Here we search for the strain along [100] under uniaxial stress that gives Y2Si2O7 (P2_1/m) a minimum direct gap of 5.28 eV, with a tolerance of 0.01 eV, by running PBEsol calculations in Quantum ESPRESSO. Runs are available at -2, -1, 0, +1 and +2 % and at no other settings.

Starting at +1 %, the calculation returns 5.31 eV. The value is above the target, but a single run does not show the direction. A second run at 0 % gives 5.34 eV. From a linear estimate through the last two runs we get about +2.0 %, so we run at the nearest available setting, +2 %. It gives 5.28 eV. That result is close enough to 5.28 eV, and we can stop.